Calculations with PBE in VASP were used to find the biaxial strain in the (001) plane at which the band gap of HfTi3O8 (P2/m) came to 1.946 eV, to within 0.009 eV. Runs were available for -2.4, -1.2, 0, +1.2 and +2.4 %, and only for these.

Starting at +2.4 %, the calculation returned 1.887 eV.

With the first run at the end of the range and its value too low, only one direction was left to search. The run at 0 % followed and returned 1.942 eV.

With this the target of 1.946 eV was met within the tolerance, and the search stopped.